Goal: the biaxial strain in the (110) plane that brings the volume per atom of SiC (zinc blende) to 10.589 Å³, within 0.030 Å³. Each run is a calculation with PBEsol in GPAW 26.7.0. For reference, the settings that can be run are 0, +1, +2 and +3 %. Values in between cannot be computed directly.

First run: at 0 %, the value is 10.392 Å³. So far the result is too low. It is known that stretching a crystal usually gives it more volume. That points to +1 % as the next setting, and it gives 10.569 Å³. With this result inside the tolerance, the search is complete after two runs.